Goal: find the biaxial strain in the (111) plane at which ZnSe (zinc blende) has a maximum zone-centre phonon frequency without LO shift of 205.43 cm⁻¹, within 0.80 cm⁻¹. We use PBEsol calculations in Quantum ESPRESSO 7.5. Values are available at -2, -1, 0, +1 and +2 %. Other settings have no entries.

At +1 %, the first run gives 207.47 cm⁻¹. This is above the target, and the direction is not yet known. The next run is at -1 % and gives 215.65 cm⁻¹. The last step led away from the target. We turn back and run at +2 %. This gives 205.24 cm⁻¹. That is within the tolerance. In total the search took three runs.